We ask which of 9 crystals of three elements has an effective electron mass of 0.30 mₑ, within 0.03 mₑ, and calculate the effective electron mass one candidate at a time with r2SCAN+rVV10 in VASP. We take the crystal structures as relaxed with PBEsol and do not relax them again.

Earlier calculations give the minimum direct gap of each candidate, as the table lists.

| candidate | minimum direct gap (eV) |
|---|---|
| Ag2GeS3 (Cc) | 0.672 |
| ScIn3O6 (R3) | 2.903 |
| ScInN2 (P3m1) | 2.155 |
| NbNO (P2_1/c) | 2.070 |
| ZrSiO4 (P2_12_12) | 3.769 |
| TiTeO4 (Cmmm) | 1.055 |
| Zn2TeSe (P-4m2) | 1.480 |
| Tl2IBr (P4/mmm) | 1.804 |
| Mg4HgTe5 (R3m) | 1.134 |

Earlier work on crystals of three elements shows the effective electron mass mostly rising together with the minimum direct gap, so candidates with a larger minimum direct gap are expected to have a larger effective electron mass.

We begin with Mg4HgTe5, which gives 0.13 mₑ. The result falls short of the target. We therefore pick Zn2TeSe, whose minimum direct gap is larger at 1.480 eV, and obtain 0.13 mₑ. Too low. The next candidate, NbNO, has a larger minimum direct gap (2.070 eV) and yields 1.03 mₑ. A linear estimate from the last two results suggests a minimum direct gap of about 1.591 eV. Among those left, Tl2IBr is closest with 1.804 eV. Its result is 0.32 mₑ. That matches the target of 0.30 mₑ, and the search stops after four runs.